Among 17 crystals that contain sulfur, we look for one whose mean nearest-neighbour distance is 2.9979 Å, to within 0.0300 Å. Each candidate is calculated separately with MS2, using GPAW. Below, the candidates are listed with their mean atomic mass, which we know beforehand.

```json
[
  {"candidate": "LaCeTa2S2 (P4mm)", "mean atomic mass (u)": 117.51},
  {"candidate": "Pb2SeS (R-3m)", "mean atomic mass (u)": 131.36},
  {"candidate": "CsLi3S2 (P-3m1)", "mean atomic mass (u)": 36.31},
  {"candidate": "LaCeTa2SeS (P4mm)", "mean atomic mass (u)": 125.33},
  {"candidate": "Li2YScS4 (C2/m)", "mean atomic mass (u)": 34.50},
  {"candidate": "Pb3TeSeS (P3m1)", "mean atomic mass (u)": 143.37},
  {"candidate": "MgSO4 (I-4)", "mean atomic mass (u)": 20.06},
  {"candidate": "ZrS2 (fluorite)", "mean atomic mass (u)": 51.78},
  {"candidate": "ZnS (rock salt)", "mean atomic mass (u)": 48.72},
  {"candidate": "CaTiSO2 (P4/mmm)", "mean atomic mass (u)": 30.40},
  {"candidate": "MnCu2SnS4 (I-42m)", "mean atomic mass (u)": 53.62},
  {"candidate": "MgS (rock salt)", "mean atomic mass (u)": 28.18},
  {"candidate": "Sn2Pb2TeSe2S (P4/mmm)", "mean atomic mass (u)": 121.18},
  {"candidate": "Cu2S (antifluorite)", "mean atomic mass (u)": 53.05},
  {"candidate": "ZnIn2S4 (spinel)", "mean atomic mass (u)": 60.47},
  {"candidate": "Nb2CS (P6_3/mmc)", "mean atomic mass (u)": 57.47},
  {"candidate": "Sr2SeS (P4/mmm)", "mean atomic mass (u)": 71.57}
]
```

Among crystals that contain sulfur, a higher mean atomic mass has mostly gone together with a larger mean nearest-neighbour distance in earlier results. This helps us decide which candidate to try next.

1. We start the search with CaTiSO2 and obtain 2.2036 Å.
2. This is too low, so we turn to a crystal with a higher mean atomic mass: LaCeTa2S2, whose mean atomic mass is 117.51 u. It gives 2.7517 Å.
3. The result is below the target. We therefore choose a candidate with a higher mean atomic mass, namely Pb3TeSeS at 143.37 u, and obtain 3.0451 Å.
4. A linear estimate gives a mean atomic mass of about 139.21 u. Among the remaining candidates, Pb2SeS comes closest at 131.36 u. It gives 2.9976 Å.

With this, the target of 2.9979 Å is met, and the search among the crystals ends.